Finding a crystal with a target longitudinal speed of sound among crystals of space group P-6m2

The question is which of 13 crystals of space group P-6m2 has a longitudinal speed of sound of 4.7 km/s, within 0.2 km/s. The longitudinal speed of sound was calculated for one candidate at a time, with PET-OMAD-S in UPET 0.3.1. Earlier calculations provide the volume per atom for every candidate, as shown in the following table.

| candidate | volume per atom (Å³) |
|---|---|
| Pd2BiAs | 19.6 |
| ZrTiGe2 | 18.4 |
| ZrTiSi2 | 17.5 |
| TaNb2CN2 | 10.9 |
| La2Cu2SnPb | 24.1 |
| Zr2HfTiN4 | 11.0 |
| NiIr3 | 13.3 |
| Mo2SbAs | 17.3 |
| ZrTiC2 | 11.3 |
| NbVN2 | 9.6 |
| Zr4AlCd | 20.7 |
| TiMo3N4 | 9.7 |
| NbMo2CN2 | 10.2 |

Earlier results for crystals of space group P-6m2 show that those with a larger volume per atom mostly have a lower longitudinal speed of sound, and this is used to guide the choice of candidates.

Starting with La2Cu2SnPb, the result is 3.6 km/s. That is too low, so the next candidate should have a smaller volume per atom: Zr4AlCd, at 20.7 Å³. It gave 4.7 km/s. That matches the target of 4.7 km/s, so this crystal is the one looked for.